Search over 10 crystals of space group P2/m for a formation energy of −1.372 eV/atom, within 0.060 eV/atom. Method: PET-OMat-S. Program: UPET 0.3.1. One candidate per run. From earlier calculations, the candidates have the following values of mean nearest-neighbour distance.

| candidate | mean nearest-neighbour distance (Å) |
|---|---|
| GaAlSb2 | 2.6282 |
| Co3Ni | 2.4567 |
| ZrHf2WN4 | 2.2322 |
| ZrNb5 | 2.8000 |
| Cr3FeAs4 | 2.4895 |
| AgW3 | 2.7012 |
| TiTaNi2Si4 | 2.4246 |
| MnFe2Pd3 | 2.6304 |
| CdAuPdPt | 2.8586 |
| TiNbN2 | 2.1407 |

In earlier data on crystals of space group P2/m, candidates whose mean nearest-neighbour distance is larger mostly also have a formation energy that is higher. The next pick relies on this.

First candidate: CdAuPdPt, with −0.199 eV/atom. That is too high. So the next candidate has a smaller mean nearest-neighbour distance: TiTaNi2Si4, with 2.4246 Å. It gives −0.425 eV/atom. Too high, so the search moves to a smaller mean nearest-neighbour distance. TiNbN2 has 2.1407 Å and gives −1.356 eV/atom. This crystal meets the target. Done.